Choosing the pressure for a set lattice parameter c in Ga2O3 (R-3c)

This search looks for the pressure that gives Ga2O3 (R-3c) a lattice parameter c of 13.453 Å ± 0.007 Å. The runs are made with SevenNet-l3i5+D3(BJ) in SevenNet 0.13.0. Results can be obtained at 0, 1.5, 3 and 6 GPa only.

The search begins at 0 GPa, which gives 13.531 Å.

So far the value is too high. It is known that pressure usually shortens the lattice parameters. This points to 3 GPa as the next setting. The result is 13.455 Å.

This is within the tolerance. The search ends.